We want to find the biaxial strain in the (0001) plane at which CsLaS2 (R-3m) has a density of 4.32 g/cm³, with a tolerance of 0.01 g/cm³. To do this, we run PBEsol calculations in Quantum ESPRESSO at several settings. Only a fixed set of settings is available for the runs, namely 0, +1, +2 and +3 %.

At 0 %, the starting point, the calculation yields 4.43 g/cm³. The result so far is too high. Since stretching a crystal usually lowers its density, the next setting should lie on the side that corrects this, so we ran +2 %, which gave 4.32 g/cm³. This meets the target within the tolerance, and the search stops here. All together, two runs were made.